The biaxial strain in the (010) plane required for the band gap of Ta2O5 (C2/c) to reach 3.356 eV, within a tolerance of 0.010 eV, is located by a series of r2SCAN+rVV10 runs in VASP 6.6.1. The crystal structures had been relaxed beforehand with r2SCAN. No settings other than 0, +0.75, +1.5 and +2.25 % were available for the calculations.

The search is started at +1.5 %, where 3.429 eV is obtained. A value above the target is obtained, so a second point is required to establish the trend. At +0.75 %, 3.510 eV results. A linear estimate from the last two runs places the target near +2.18 %, so the closest available setting, +2.25 %, is used next and yields 3.353 eV. The result falls within the tolerance, and the search was terminated at this point.

All runs described above are listed in the table below in the order in which they were performed.

| strain (%) | band gap (eV) |
|---|---|
| 1.5 | 3.429 |
| 0.75 | 3.510 |
| 2.25 | 3.353 |